# Finding the pressure that gives GaAlP2 (P3m1) its target lattice parameter c

We want the pressure at which the lattice parameter c of GaAlP2 (P3m1) comes to 6.2882 Å, give or take 0.0080 Å. Calculations with PBEsol in VASP should tell us. Keep in mind that the calculations can only be done at 0, 2, 4 and 8 GPa.

Starting point: 0 GPa, which gives 6.3329 Å.

So far the result is too high. We know that pressure usually shortens the lattice parameters, so that points to 2 GPa as the next setting. It gives 6.2883 Å.

That is inside the tolerance, so the search stops here after two runs.